Status of the search among crystals that contain ruthenium for a wanted density of states near the Fermi level

My aim is a crystal among 8 crystals that contain ruthenium with a density of states near the Fermi level of 0.451 states/eV per atom, give or take 0.020 states/eV per atom. I run r2SCAN calculations in VASP 6.6.1 for one candidate after another. The crystal structures used here had already been relaxed with PBEsol before I ran these calculations.

The following table lists the known mean atomic mass for each candidate.

```
candidate                  mean atomic mass (u)
TiNbRu2 (P4/mmm)                           85.7
RhRu5 (C2/m)                              101.4
IrRu3Ge4 (R3)                              98.2
HfRuSe4 (P4/mmm)                           99.2
MgZrGaRu (F-43m)                           71.6
Ni2PdRuSi4 (Pm)                            54.7
BaRuO3 (cubic perovskite)                  57.3
Fe6RuGe (P4/mmm)                           63.6
```

I used a trend from earlier results for crystals that contain ruthenium. Those with a higher mean atomic mass mostly also have a higher density of states near the Fermi level.

First I calculated Fe6RuGe, and the density of states near the Fermi level is 0.704 states/eV per atom. Above target, so the next candidate is Ni2PdRuSi4, with a lower mean atomic mass of 54.7 u. It gives 0.225 states/eV per atom. Drawing a straight line through the two latest results suggests a mean atomic mass of roughly 58.9 u. The closest remaining crystal is BaRuO3, at 57.3 u, which yields 0.244 states/eV per atom. After three runs, I have not found the crystal I was looking for. From the results so far and the rule behind the search, it should have a mean atomic mass between 57.3 u and 63.6 u, but none of the candidates I have not yet tried falls in that range. The closest result was that of BaRuO3, at 0.244 states/eV per atom.